Among 12 crystals that contain platinum, we seek one with a mean nearest-neighbour distance of 2.763 Å ± 0.020 Å, computing candidates in turn with LDA using SIESTA 5.4.2.

Each candidate's mean atomic mass is available beforehand:

| candidate | structure | mean atomic mass (u) |
|---|---|---|
| CaPtO3 | Cmcm | 56.6 |
| TaPtAs2Br2 | Pm | 114.3 |
| NiPdPt2Ge4 | Pm | 105.7 |
| PtSnS4 | P-3m1 | 73.7 |
| Al2PtRh | P4/mmm | 88.0 |
| NiPt2IrSi4 | Pm | 94.2 |
| Al3NiPtRu | P4mm | 72.6 |
| Pd2Pt2Si3Ge | Pm | 95.0 |
| Pt3WSe7S | P3m1 | 112.8 |
| AgAu3PtIr | P4mm | 181.0 |
| Al3Pt2 | P-3m1 | 94.2 |
| AuPt7 | Fm-3m | 195.3 |

Guided by earlier results, in which crystals that contain platinum with a higher mean atomic mass mostly show a larger mean nearest-neighbour distance, the search proceeds accordingly.

First, Pd2Pt2Si3Ge is calculated: 2.436 Å. To raise the result, the next candidate has a higher mean atomic mass: AgAu3PtIr at 181.0 u, yielding 2.740 Å. Linear estimation suggests a mean atomic mass of about 187.5 u. Among those left, AuPt7 (195.3 u) is closest, with a result of 2.761 Å. With this result, the crystal matching 2.763 Å is found.